We determine, through calculations with PBE in CP2K, the biaxial strain in the (001) plane at which the volume per atom of Pd2SiGe (Pmn2_1) equals 16.07 Å³ within 0.02 Å³. Because the runs could be performed only at -0.75, 0, +0.75 and +1.5 %, the search for the wanted value is restricted to these settings.

We begin at 0 %, which yields 15.97 Å³.
The value so far was too low. Because stretching a crystal usually gives it more volume, the next run used +0.75 %, which gave 16.08 Å³.
This meets the target of 16.07 Å³ within the tolerance, and the search stops.